**Finding a crystal with a given band gap among crystals that contain phosphorus**

Here it is shown how one of 12 crystals that contain phosphorus can be found with a band gap within 0.03 eV of 0.30 eV. Each calculation is made with PBE+D4 in CP2K and covers a single candidate.

Earlier calculations have provided the volume per atom of all candidates. They are collected in the following table.

```
candidate	volume per atom (Å³)
Ga2AsP (P3m1)	21.5
Al2SbP (Pmn2_1)	24.3
B4PN3 (Imm2)	10.4
Lu4Bi3P (Pm-3m)	27.4
NaAg2PS4 (P-42c)	22.2
Al4SbAsP2 (R3m)	22.9
Al2SbP (P3m1)	24.4
In3SbP2 (P3m1)	28.8
Ga3SbAsP (Cm)	23.7
GaP (R-3m)	20.3
AlBP2 (P-3m1)	15.2
CaIn2BiP (P6_3mc)	29.5
```

Earlier results for crystals that contain phosphorus show that those with a larger volume per atom mostly have a smaller band gap. This is used to guide the choice of the next candidate. The first candidate is Lu4Bi3P, for which a band gap of 0.00 eV is obtained. The value is too low. The next candidate is therefore Al4SbAsP2, whose volume per atom of 22.9 Å³ is smaller, and 0.32 eV is found for it. This result lies within the tolerance, and the search among the crystals is stopped here after two runs.